### Which of the films with (001) faces has the wanted net spin moment per atom

Sought is a crystal among 11 films with (001) faces whose net spin moment per atom lies within 0.1 μB of 0.6 μB. Calculations use r2SCAN in the unnamed plane-wave code, one candidate after another. From earlier calculations, the candidates have the mean nearest-neighbour distances shown in the table.

| candidate | crystal structure | film | mean nearest-neighbour distance (Å) |
|---|---|---|---|
| Nb2Cu3O8(001) | P-1 | 5.8 Å | 1.85 |
| LiCu2F5(001) | Cmcm | 9.7 Å | 1.87 |
| Ba2CuP2O8(001) | C2/m | 6.6 Å | 1.73 |
| FeNi(001) | Pmma | 4.3 Å | 2.40 |
| FeCo4Ni4(001) | I4/mmm | 5.2 Å | 2.44 |
| ZrTiCu(001) | – | 11 Å, Ti at the surface | 2.70 |
| NbNiO4(001) | P2/c | 9.9 Å | 1.86 |
| Sr2FeO3(001) | Immm | 12.4 Å | 2.17 |
| Sr2CrO4(001) | I4/mmm | 12.5 Å | 2.10 |
| Co3Ni2Pt(001) | I4_1/amd | 15.8 Å | 2.48 |
| AlIn2Fe4(001) | – | 10 Å, In at the surface | 2.54 |

Among films with (001) faces, a larger mean nearest-neighbour distance has mostly gone with a larger net spin moment per atom in earlier results, so the search uses this as a guide.

1. First comes AlIn2Fe4(001). Its net spin moment per atom is 1.4 μB.
2. Above the target: a smaller mean nearest-neighbour distance is needed, and Sr2CrO4(001), at 2.10 Å, gives 0.3 μB.
3. Next comes Sr2FeO3(001), whose mean nearest-neighbour distance of 2.17 Å is nearest to 2.22 Å, where a straight line through the last two results reaches the target. It gives 0.7 μB.

This is the crystal that was looked for, so the search ends here.